I search 10 crystals that contain indium for a minimum direct gap of 2.834 eV, within 0.100 eV, calculating each candidate in turn with HSE06@PBE in GPAW. The crystal structures used here had been relaxed beforehand with PBEsol.

I start from the known mean atomic mass of the candidates, listed here.

```
candidate    structure  mean atomic mass (u)
AlGa6InN8        P-42m                 42.01
AlGaIn2O6          R-3                 42.23
AlInP2          Pmc2_1                 50.94
KSrIn3P4         P-43m                 66.12
Al3In2Sb2P3         Cm                 64.70
Al2In2AsP3        Amm2                 56.43
YIn2BiO6         P-3m1                 62.35
Al2In2AsP3        Pmm2                 56.43
In2HgSe4           I-4                106.59
NbInO4            C2/m                 45.29
```

The choice follows what earlier results show for crystals that contain indium, namely that the minimum direct gap tends to fall as the mean atomic mass rises.

First I calculate In2HgSe4 and get 1.307 eV.

The result is below the target. Next is KSrIn3P4, with a lower mean atomic mass of 66.12 u, which gives 0.918 eV.

The result for KSrIn3P4 moved away from the target, against the rule of thumb, so the mean atomic mass is not all that counts. I continue the search. Result too low. Moved to a lower mean atomic mass with AlGa6InN8 (42.01 u): 2.770 eV.

That matches the target of 2.834 eV within the tolerance, and I stop after three runs.